The aim is to find, among 16 films with (110) faces, one with an ionisation energy of 7.046 eV within 0.100 eV. Candidates are calculated one by one using PBE in GPAW. Each candidate's band gap has already been calculated. The values are summarised in the table below.

```
candidate       crystal structure                     film  band gap (eV)
BaSe(110)               rock salt                    9.4 Å          1.959
Ge(110)                   diamond         14.3 Å, H-capped          0.406
ZrO2(110)                I4_1/amd                    7.1 Å          3.223
Li3PSe2S2(110)               Fmm2                    5.8 Å          2.268
CsKSnCl6(110)               F-43m                   14.9 Å          2.683
Cs2KScCl6(110)              Fm-3m                    7.8 Å          4.064
Si(110)                   diamond         17.4 Å, H-capped          0.868
ZrHfO4(110)                I4_1/a                    3.6 Å          3.704
NaCl(110)               rock salt                   16.1 Å          4.330
CdS(110)              zinc blende                   14.5 Å          1.414
Si2Sn(110)                   Imma          9.7 Å, H-capped          1.179
SnSiO4(110)              I4_1/amd                    7.0 Å          1.735
GaAs(110)                       –  10 Å, As at the surface          0.917
LiCl(110)               rock salt                    3.6 Å          5.249
CsKTe3(110)                Cmc2_1                    6.9 Å          1.093
Al2Ga3N5(110)                   –   8 Å, Al at the surface          1.454
```

The choice of candidate is guided by earlier results for films with (110) faces: in these, the band gap and ionisation energy mostly rise together, so a larger band gap points to a higher ionisation energy.

First, Li3PSe2S2(110) is calculated, giving 5.447 eV. Too low. The next choice is Cs2KScCl6(110), whose band gap of 4.064 eV is larger, and it yields 6.455 eV. A straight line through the last two results puts the target at a band gap of about 5.117 eV. Of the remaining candidates, LiCl(110) comes closest (5.249 eV), and it gives 7.081 eV. As this falls within the tolerance, the search ends with this crystal after three runs.